# A target effective electron mass among crystals of space group R3m

This search covers 10 crystals of space group R3m. The target is an effective electron mass of 0.200 mₑ, within 0.007 mₑ. SCAN calculations in VASP 6.6.1 are run for one candidate at a time. The crystal structures were relaxed beforehand with r2SCAN.

The band gap of each candidate is known from earlier calculations. The values are listed below.

```
candidate   band gap (eV)
K4MgAsP               0.8
K4CdAsP               1.0
K4BeAsP               1.4
K4ZnAsP               1.2
Al4CdAs4Se            1.9
GaIn4AsP4             0.4
Si9Ge                 0.8
MgZn2CdO4             0.7
Al5B2As7              0.7
Zn3AlInO6             1.0
```

Within crystals of space group R3m, the band gaps and effective electron masses from earlier results mostly rise together. A larger band gap thus points to a larger effective electron mass. This guides which candidate is tried next.

Candidate one is Zn3AlInO6. Its calculated effective electron mass is 0.224 mₑ. The target is lower than this result. A candidate with a smaller band gap is therefore chosen. K4MgAsP, at 0.8 eV, gives 0.236 mₑ. For K4MgAsP, the result went the wrong way. The band gap alone does not determine the outcome. As the result exceeds the target, we turn to a crystal with a smaller band gap, namely MgZn2CdO4 (0.7 eV), which yields 0.200 mₑ. This matches the target of 0.200 mₑ within the tolerance. It is the crystal that was sought.